The aim of this part of the work was to locate the pressure for which the mean nearest-neighbour distance of TaNbO5 (I4mm) equals 1.9171 Å within a tolerance of 0.0020 Å. The calculations were carried out with PET-OMat-S in UPET. Since runs are possible only at 0, 2, 4, 6 and 8 GPa, the answer is restricted to these values.

The search started from 0 GPa, which gives a value of 1.9250 Å.
It is known that pressure usually brings the atoms closer together. As the current result was too high, this pointed to 2 GPa as the next setting, and the run there gave 1.9160 Å.
With 1.9160 Å at 2 GPa, the target is met, and the search was completed in two runs.
Interpolation between the existing runs indicates that exactly 1.9171 Å corresponds to a setting of about 1.76 GPa.